Question: which of 10 crystals of space group Cm has a minimum direct gap of 2.567 eV, within 0.050 eV? The minimum direct gap is calculated with LDA in GPAW, one candidate at a time. Below is the formation energy for each candidate, taken from earlier calculations.

| candidate | formation energy (eV/atom) |
|---|---|
| Si7Ge3 | 0.0107 |
| Cd6TeSe5 | -0.5036 |
| GeSnTe2 | -0.1774 |
| Zn3CdO4 | -1.5465 |
| ZnSn2SeS2 | -0.5490 |
| WMoSe3S | -0.7754 |
| Cd3PbSe4 | -0.4487 |
| Cd4TeSe3 | -0.4842 |
| TiZnWO6 | -2.5730 |
| Cs2Pb2Br3Cl3 | -1.5871 |

For crystals of space group Cm, a higher formation energy mostly goes with a smaller minimum direct gap. We use this to pick the next candidate.

First candidate: Zn3CdO4, giving 0.309 eV. The last result is too low. So a crystal with a lower formation energy is next: TiZnWO6, with -2.5730 eV/atom. It gives 2.587 eV. This is the crystal that was sought.